This record follows a search through 13 crystals with the spinel structure for an elastic constant C12 of 120 GPa, within 4 GPa. Each candidate is calculated in turn with PET-OMat-S, using UPET.

The table below lists the volume per atom of each candidate, taken from earlier calculations.

```
candidate  volume per atom (Å³)
MnNi2O4                  10.556
Ni2AgTe4                 24.634
Ag2WO4                   15.410
AlRu2O4                  10.743
Sc2NiSe4                 23.247
Y2CdSe4                  29.380
ZrFe2O4                  12.553
CdAl2O4                  10.878
In2NiO4                  13.241
Al2PdO4                  10.720
In2CdSe4                 27.743
HfFe2O4                  12.436
ZnCo2Te4                 23.675
```

Among crystals with the spinel structure, a larger volume per atom has mostly gone with a lower elastic constant C12 in earlier results. We use this to pick the next candidate.

First we calculate Al2PdO4, which gives 177 GPa.

The value is too high, which points to a larger volume per atom. The next choice, Sc2NiSe4 at 23.247 Å³, yields 52 GPa.

A straight line through the last two results puts the target at a volume per atom of about 16.432 Å³. Of the remaining candidates, Ag2WO4 comes nearest (15.410 Å³), and it gives 68 GPa.

The value lies below the target. The next candidate, AlRu2O4, has a smaller volume per atom of 10.743 Å³ and yields 146 GPa.

Drawing a straight line through the last two results, we expect the target near a volume per atom of 12.299 Å³. HfFe2O4, with 12.436 Å³, is the nearest remaining candidate and gives 121 GPa.

So this is the crystal that was looked for, and no further candidates need to be checked.